We search 8 films that contain aluminium for an ionisation energy of 4.89 eV within 0.02 eV, running optB88-vdW in VASP on one candidate after another. These calculations use structures previously relaxed with PBEsol.

For each candidate, the band gap is known from earlier calculations and appears in the following table.

| candidate | crystal structure | film | band gap (eV) |
|---|---|---|---|
| GaAlAs2(11-20) | R3m | 16.0 Å | 1.0 |
| AlGa2As3(010) | Imm2 | 18.1 Å | 0.9 |
| AlBN2(010) | Cm | 6.8 Å | 1.8 |
| Al2CO(11-20) | P-6m2 | 8.6 Å | 2.2 |
| Al3B5Sb2N10(11-20) | – | 7 Å, Sb at the surface | 2.1 |
| Al3B5As2N10(11-20) | – | 7 Å, As at the surface | 2.2 |
| Al2In3SbAs4(010) | Cm | 8.5 Å | 1.1 |
| GaAlN2(110) | P4/mmm | 16.6 Å | 0.8 |

Earlier results for films that contain aluminium show that a larger band gap mostly goes with a higher ionisation energy. This guides the choice of the next candidate.

We start with Al3B5Sb2N10(11-20), which gives 5.13 eV. Above target. Next comes AlBN2(010), with a smaller band gap (1.8 eV), and the result is 4.89 eV. This crystal meets the target of 4.89 eV, so the search ends after two runs.